Control of the strain along [010] under uniaxial stress to set the transverse strain of NaY2ScS4 (C2/m)

At which strain along [010] under uniaxial stress does NaY2ScS4 (C2/m) attain a transverse strain of -0.42 % (tolerance 0.08 %)? This is addressed with PBE calculations performed in the unnamed plane-wave code. Calculations are available only at the following settings: -3, -1.5, +1.5 and +3 %.

The first setting, -1.5 %, yields 0.42 %. The current value is too high. Since a crystal that is stretched in one direction usually shrinks across it, the next run uses +1.5 % and gives -0.41 %. With this result inside the tolerance, the search concludes after two runs.